Question: at which share of Al replaced by Sc does the lattice parameter a of LaYAl2O6 (I-42m) come to 5.269 Å, within 0.020 Å? I answer it with PBEsol calculations in VASP 6.6.1. I have no settings other than 0, 25, 50, 75 and 100 % to work with.

I start at 100 %. It gives 5.596 Å. I started at one end of the available settings and the value was too high. Every remaining setting lies on one side. With 75 % the value is 5.511 Å. A straight line through the last two runs reaches the target at about 4 %. The nearest setting available is 0 %, which gives 5.258 Å. This is close enough to 5.269 Å. The search ends after three runs.